Using GFN1-xTB in tblite 0.8.0, I searched for the share of Br replaced by Cl at which AgBr (zinc blende) has a volume per atom of 29.0 Å³, within 0.2 Å³. The answer has to come from runs at 0, 25, 50, 75 and 100 %, as I cannot run at any other setting.

At 25 %, the first run gives 30.6 Å³. Too high, but from one run alone I could not tell which way to move. A second run at 50 % gives 29.6 Å³. Taking the last two runs and joining them by a straight line gives about 65 % for the target. Running 75 %, the closest available, gives 28.7 Å³. I stopped without a setting that matches. The target, 29.0 Å³, falls between the results at 50 % and 75 %, which are adjacent, and neither is close enough. The nearest result belongs to 75 % and is 28.7 Å³. Joining the two results by a straight line, I estimate that 29.0 Å³ would be reached at about 67 %.